**Searching among crystals of space group R3m that contain phosphorus for a chosen shear modulus**

To find a crystal among 12 crystals of space group R3m that contain phosphorus whose shear modulus is 37.03 GPa, within 0.80 GPa, we run MACE-MPA-0 calculations in MACE 0.3.16 for one candidate at a time.

Earlier calculations give the formation energy for every candidate, as listed in the following table.

```
candidate,formation energy (eV/atom)
Al4Sb3As3P4,-0.18
Al5As2P3,-0.57
Al8As4P3N,-0.54
In4SbP2N,0.04
Al8SbP7,-0.55
In4As3P,-0.24
BeGeAsP,-0.14
ZnSnAsP,-0.17
Ga2In3As2P3,-0.26
Al2Ga5As5P2,-0.41
Al7As3P4,-0.56
Al2In3Sb4P,-0.15
```

For crystals of space group R3m that contain phosphorus, a higher formation energy mostly goes with a lower shear modulus, as earlier results show. We use this to choose among the candidates.

Starting with Ga2In3As2P3, we obtain 27.59 GPa. The value lies below the target, so the next candidate should have a lower formation energy. We choose Al2Ga5As5P2 (-0.41 eV/atom) and obtain 37.42 GPa. That settles the search: this crystal is the one that was looked for.